The aim is to find the biaxial strain in the (10-10) plane at which AlGaCu2O4 (P-3m1) attains a band gap of 1.27 eV, to within 0.01 eV. Calculations with PBE in Quantum ESPRESSO 7.5 provide the answer. We restrict the runs to -2.4, -1.6, -0.8 and 0 %, and no intermediate settings are computed.

At 0 %, the first calculation yields 1.19 eV. With the first run at the edge of the range and its value too low, every remaining candidate lies on one side. The search turns to -1.6 % and obtains 1.33 eV.

Drawing a straight line through the two latest results puts the target near -0.91 %. At -0.8 %, the closest setting on offer, the result is 1.26 eV. With this result inside the tolerance, the search concludes.